We search for the biaxial strain in the (0001) plane that brings the band gap of SiO2 (P6_422) to 5.653 eV ± 0.020 eV, using WC in PySCF 2.15.1. Before these calculations, the structures were relaxed with PBE. Only 0, +1.5, +3 and +4.5 % can be used as settings for the runs.

The search begins at 0 %, with a result of 6.080 eV. Since the first run, at the extreme setting, came out too high, the search can only move in one direction. +1.5 % comes next and gives 5.983 eV. The last step went the right way but not far enough. Going further, to +3 %, gives 5.834 eV. A linear estimate from the last two points gives about +4.8 %. The closest setting available, +4.5 %, gives 5.653 eV. That matches the target of 5.653 eV within the tolerance, and the search stops here.